## Finding the pressure that gives Ta2ZnO6 (C2/m) a chosen lattice parameter a

Using CHGNet 0.3.0+D3(BJ) in the chgnet package, we look for the pressure at which Ta2ZnO6 (C2/m) has a lattice parameter a of 9.61 Å, give or take 0.03 Å. In this workflow the setting can take the values 0, 5, 10, 15 and 20 GPa and nothing in between.

The search begins with a run at 0 GPa, which gives 9.80 Å. The next run uses 10 GPa. It was chosen because the value so far is too high and because pressure usually shortens the lattice parameters. The result is 9.49 Å. The linear estimate from the last two runs is about 6.1 GPa, so the next run is at 5 GPa, the nearest available setting. It gives 9.62 Å. With that, the target is reached within the tolerance and the workflow stops.

All runs described so far are summarized below, listed in the order they were performed.

| pressure (GPa) | a (Å) |
|---|---|
| 0 | 9.80 |
| 10 | 9.49 |
| 5 | 9.62 |